### Finding the strain along [1-100] under uniaxial stress at which Tc (hcp) reaches a target volume per atom

Which strain along [1-100] under uniaxial stress gives Tc (hcp) a volume per atom of 14.50 Å³? We accept results within 0.01 Å³. The calculations use SIESTA with PBE. The choice is limited to -1.2, 0, +1.2 and +2.4 %. A run at a setting in between is not possible.

At 0 %, the first run gives 14.57 Å³.

With the value too high, and knowing that stretching a crystal usually gives it more volume, we choose -1.2 %. This run gives 14.50 Å³.

The result lies within the tolerance of the target value. We stop.